**Which of the crystals that contain arsenic has the transverse speed of sound we need**

I went looking among 14 crystals that contain arsenic for one with a transverse speed of sound of 2.468 km/s (tolerance 0.040 km/s), running UPET with PET-OMAD-S on one candidate after another.

Here are the candidates with their mean atomic mass, which I had beforehand:

| candidate | mean atomic mass (u) |
|---|---|
| In3Sb2As (I-4m2) | 110.5 |
| In3SbAs2 (Imm2) | 102.7 |
| AlGa6As5N2 (Cm) | 60.6 |
| Al8AsP7 (R3m) | 31.7 |
| Sc2AsN (Cm) | 44.7 |
| Al3GaSbAs2P (Pm) | 56.7 |
| CuGe2As3 (Cc) | 72.3 |
| In5As3N2 (R3m) | 82.7 |
| Ga3BAs4 (P-43m) | 65.0 |
| Al2GaSbAs2 (P3m1) | 65.9 |
| Ga4SbAsP2 (Pm) | 67.2 |
| KLaAl2As2 (Pm) | 63.6 |
| In4As2PN (Cm) | 81.8 |
| BaLiAs (P-6m2) | 73.1 |

From what we already know about crystals that contain arsenic, a lower transverse speed of sound usually comes with a higher mean atomic mass. That guided the next pick.

The first candidate was In3Sb2As. Its transverse speed of sound is 1.955 km/s. That was too low. I tried In5As3N2 next, with a mean atomic mass of 82.7 u, which is lower, and found 2.034 km/s. Too low. Next I took Ga4SbAsP2, whose mean atomic mass is lower (67.2 u), and got 2.747 km/s. Following a straight line through the last two results, the target lies at a mean atomic mass of about 73.3 u. The nearest crystal left is BaLiAs (73.1 u), and its result was 2.108 km/s. The last two points, on a straight line, suggest a mean atomic mass of about 69.8 u. Among those left, CuGe2As3 is nearest with 72.3 u. It came out at 2.392 km/s. After five runs, I have to stop the search without a match. Going by the results so far and the rule I used to pick candidates, the crystal we want should have a mean atomic mass between 67.2 u and 72.3 u, but none of the candidates I haven't tried yet falls in that range. The closest I got was CuGe2As3's, at 2.392 km/s.